The target is a density of states near the Fermi level of 0.7 states/eV per atom, within 0.1 states/eV per atom, and the candidates are 9 films with (001) faces that contain germanium. Calculations with PBE in Quantum ESPRESSO are run for one of them at a time.

The following table lists the mean nearest-neighbour distance for each candidate, taken from earlier calculations.

<table>
<tr><th>candidate</th><th>crystal structure</th><th>film</th><th>mean nearest-neighbour distance (Å)</th></tr>
<tr><td>Ta2NbSi3Ge3(001)</td><td>C2</td><td>6.7 Å</td><td>2.6253</td></tr>
<tr><td>TiGe2(001)</td><td>Fddd</td><td>6.6 Å</td><td>2.6506</td></tr>
<tr><td>Rh3Ge2As(001)</td><td>–</td><td>10 Å, As at the surface</td><td>2.4745</td></tr>
<tr><td>Pd2SiGe(001)</td><td>P2_1/m</td><td>18.9 Å</td><td>2.4691</td></tr>
<tr><td>Ge3S2O4(001)</td><td>–</td><td>9 Å, S at the surface</td><td>1.9169</td></tr>
<tr><td>Ge3Te2O4(001)</td><td>–</td><td>9 Å, Te at the surface</td><td>2.1324</td></tr>
<tr><td>HfVGe(001)</td><td>–</td><td>7 Å, Ge at the surface</td><td>2.6487</td></tr>
<tr><td>Ge3Se2O4(001)</td><td>–</td><td>9 Å, Se at the surface</td><td>1.9727</td></tr>
<tr><td>NiPdGe(001)</td><td>P4/nmm</td><td>12.6 Å</td><td>2.4510</td></tr>
</table>

We are guided by earlier results for films with (001) faces that contain germanium, in which those with a larger mean nearest-neighbour distance mostly show a higher density of states near the Fermi level.

First we calculate NiPdGe(001) and obtain 0.2 states/eV per atom.

That is too low, so we turn to a crystal with a larger mean nearest-neighbour distance: TiGe2(001), whose mean nearest-neighbour distance is 2.6506 Å. It gives 1.0 states/eV per atom.

From a linear estimate based on the last two results, the target lies at a mean nearest-neighbour distance of about 2.5757 Å. The nearest remaining candidate, Ta2NbSi3Ge3(001) with 2.6253 Å, gives 0.8 states/eV per atom.

So this is the crystal in question, and no further candidates need to be checked.